The volume per atom of SrSe (rock salt) depends on the pressure. We look for the setting that gives 27.6 Å³, within 0.1 Å³. Each run uses PBEsol in Quantum ESPRESSO. Only a fixed set of settings is available: 0, 2, 4 and 6 GPa.

Run one uses 2 GPa and yields 28.6 Å³.

Here pressure lowers the volume per atom. Our result is too high, so 4 GPa is the sensible next step. It yields 27.6 Å³.

This lies within the tolerance of the target, so the search ends.